Target: an ionisation energy of 7.387 eV, within 0.100 eV, among 15 films that contain magnesium. Candidates are computed one by one using PBEsol in CP2K 2026.2. Relaxation of the structures was done earlier with PBE. From earlier calculations, the candidates have the following band gaps:

```
candidate,crystal structure,film,band gap (eV)
MgZn4S5(11-20),–,"8 Å, S at the surface",2.54
MgPbSeS(11-20),R3m,8.1 Å,1.81
MgTi2O5(001),Cmcm,5.1 Å,2.69
MgSn2O3(010),P2_1/m,8.0 Å,1.40
MgCu2O3(100),Pmmn,8.1 Å,0.15
MgZnCd2S2O2(110),Amm2,8.7 Å,1.17
Mg5ZnO6(100),C2/m,6.4 Å,2.89
MgZnSe2(11-20),P3m1,6.2 Å,2.37
Mg2HF3(100),–,"9 Å, H at the surface",4.23
NaMgAs(001),P4/nmm,21.6 Å,0.86
MgNiF4(100),Cmmm,13.2 Å,0.61
MgF2(100),–,"9 Å, F at the surface",6.28
MgWO4(010),P2/c,11.5 Å,3.50
Mg2ClF3(100),–,"9 Å, Cl at the surface",3.17
MgSiO3(100),C2/m,6.3 Å,4.73
```

Earlier results for films that contain magnesium show that those with a larger band gap mostly have a higher ionisation energy, which guides the choice.

We start with MgCu2O3(100), which gives 4.661 eV. Too low. Next is Mg2ClF3(100), with the larger band gap of 3.17 eV, giving 7.335 eV. That is within tolerance. This crystal is the one looked for, and the search ends.